Picking a crystal by formation energy among crystals of space group C2/m

Task: among 12 crystals of space group C2/m, find one with a formation energy of -3.487 eV/atom, within 0.100 eV/atom. Each candidate is calculated separately with SevenNet-0+D3(BJ) in SevenNet 0.13.0. The table below lists the mean nearest-neighbour distance of every candidate, taken from earlier calculations.

```
candidate   mean nearest-neighbour distance (Å)
PtSn2S6                                    2.47
Sr2ZrSnO6                                  2.17
HfCd2SnO6                                  2.10
Sr2TiSnO6                                  2.09
Sr2CaTeO6                                  2.09
LiLa4GaO8                                  2.13
CuCl2                                      2.28
Sb4Te3S3                                   2.79
Sc3AlIn2N6                                 2.18
Y2ScAlO6                                   1.99
Sr2HfSnO6                                  2.16
BiBr3                                      2.88
```

To pick the next candidate, we use a trend seen in earlier results for crystals of space group C2/m: a larger mean nearest-neighbour distance mostly comes with a higher formation energy. The first candidate is PtSn2S6, with a formation energy of -0.494 eV/atom. The result is too high, so the search moves to a smaller mean nearest-neighbour distance. For Y2ScAlO6, with 1.99 Å, the value is -3.509 eV/atom. So Y2ScAlO6 is the answer, with -3.509 eV/atom, found after two runs.